We have 13 films with (110) faces that contain tantalum. We want one with a work function of 4.84 eV, give or take 0.05 eV. Each candidate is calculated separately with PBEsol in Quantum ESPRESSO. Before we start, let us look at what is known. Earlier calculations provide the mean nearest-neighbour distance of each candidate. The table lists them.

| candidate | crystal structure | film | mean nearest-neighbour distance (Å) |
|---|---|---|---|
| Ta2V(110) | I4/mmm | 6.7 Å | 2.643 |
| Ta2NbRu3(110) | P4/mmm | 4.3 Å | 2.570 |
| TiTaO4(110) | I4_1md | 4.7 Å | 1.890 |
| TaNiSi(110) | half-Heusler | 4.0 Å | 2.361 |
| HfTaC2(110) | P4/mmm | 9.0 Å | 2.185 |
| Ti2TaAl3(110) | Pmmm | 6.9 Å | 2.732 |
| Ta2Fe(110) | – | 14 Å, Fe at the surface | 2.588 |
| Ta(110) | – | 14 Å, Ta at the surface | 2.784 |
| Ta2NbC3(110) | I4/mmm | 8.9 Å | 2.123 |
| Zr4TaC5(110) | I4/mmm | 9.2 Å | 2.236 |
| TaNbRu2(110) | P4/mmm | 4.3 Å | 2.596 |
| TaAlRu2(110) | Heusler | 4.3 Å | 2.516 |
| TaNb4O5(110) | – | 10 Å, Ta at the surface | 2.000 |

We can use earlier results for films with (110) faces that contain tantalum. In these, a larger mean nearest-neighbour distance usually comes with a larger work function. So the mean nearest-neighbour distance helps us choose.

Our first choice is Zr4TaC5(110). For it we obtain 3.77 eV. The result is below what we want. We turn to Ta(110), which has a larger mean nearest-neighbour distance of 2.784 Å. Its calculation gives 4.83 eV. This is the crystal we were looking for. The search stops here.